Among 12 crystals that contain titanium, which one reaches a maximum zone-centre phonon frequency without LO shift of 314 cm⁻¹, within 20 cm⁻¹? Calculations with MACE-MPA-0 in MACE 0.3.16 go through them one at a time. Here is the mean nearest-neighbour distance for each candidate, taken from earlier calculations.

| candidate | structure | mean nearest-neighbour distance (Å) |
|---|---|---|
| HfTiSnN3 | P3m1 | 2.2320 |
| TiCoGe2 | P4/mmm | 2.5714 |
| HfTiMoC | P6_3mc | 2.3210 |
| Sr3HfTiO7 | I4mm | 2.1489 |
| RbScTiO4 | I4mm | 2.1242 |
| Ti3Al3C4 | P3m1 | 2.0723 |
| TiZnO3 | C2/m | 1.8730 |
| Ti3IrSi4 | Pm | 2.4580 |
| HfTiGe2 | Pmma | 2.6944 |
| TiNb3O8 | P2/m | 2.0203 |
| Ti2NbN3 | C2/m | 2.1169 |
| HfTiCN | P3m1 | 2.2099 |

Previous results for crystals that contain titanium point to a simple pattern. Where the mean nearest-neighbour distance is larger, the maximum zone-centre phonon frequency without LO shift is mostly lower, and the search follows that.

1. The first candidate is HfTiCN, with a maximum zone-centre phonon frequency without LO shift of 629 cm⁻¹.
2. Above target. Next is TiCoGe2, chosen for its larger mean nearest-neighbour distance (2.5714 Å), and it gives 225 cm⁻¹.
3. Joining the last two results with a straight line suggests a mean nearest-neighbour distance near 2.4918 Å. Among those left, Ti3IrSi4 is nearest with 2.4580 Å. It comes out at 372 cm⁻¹.

The search ends without a match. Based on the results so far and the rule guiding the search, the wanted crystal should have a mean nearest-neighbour distance between 2.4580 Å and 2.5714 Å, but none of the untried candidates falls in that range. The closest result was Ti3IrSi4's, at 372 cm⁻¹. This took three runs in total.